**Finding a suitable formation energy among crystals that contain molybdenum**

Which of 11 crystals that contain molybdenum has a formation energy of -0.36 eV/atom, within 0.03 eV/atom? The formation energy was calculated for one candidate at a time with PBEsol in the unnamed plane-wave code.

The known mean atomic masses of the candidates are as follows.

| candidate | structure | mean atomic mass (u) |
|---|---|---|
| NbMo | CsCl type | 94.4 |
| Hf2Mo | I4/mmm | 151.0 |
| ZrCrMoN3 | Imm2 | 46.9 |
| Ti3MoSi4 | Pmm2 | 44.0 |
| V2Mo | I4/mmm | 65.9 |
| TaWMo2Si4Ge4 | Imm2 | 80.0 |
| Al4CuMo | I4/mmm | 44.6 |
| MoB | I4_1/amd | 53.4 |
| Ti3Cu2Mo | P-3m1 | 61.1 |
| TiMo3CN3 | P3m1 | 48.7 |
| Nb5MoN6 | P-31m | 53.7 |

For crystals that contain molybdenum, earlier results indicate that the formation energy is mostly higher where the mean atomic mass is higher. The choice of candidates follows this tendency.

1. The value obtained for Hf2Mo, the starting candidate, is -0.01 eV/atom.
2. To lower the result, a candidate with a lower mean atomic mass is needed. NbMo, at 94.4 u, gives -0.13 eV/atom.
3. As the result exceeds the target, the search moves to a lower mean atomic mass. The next candidate, TaWMo2Si4Ge4 (80.0 u), yields -0.34 eV/atom.

This crystal meets the target within the tolerance and is the one sought.